The target here is a mean nearest-neighbour distance of 2.1088 Å for CdSnO2 (P2_1/m), accepted within 0.0020 Å. Runs at different values of the pressure are calculated with r2SCAN in VASP until one meets it. Runs are available only at the following settings: 0, 2, 4 and 8 GPa.

The search starts at 0 GPa, where the result is 2.1204 Å. The current result is too high. Since pressure usually brings the atoms closer together, the next setting is chosen on the side that corrects this, which is 2 GPa. It gives 2.1089 Å. This value matches 2.1088 Å within the tolerance, which ends the search.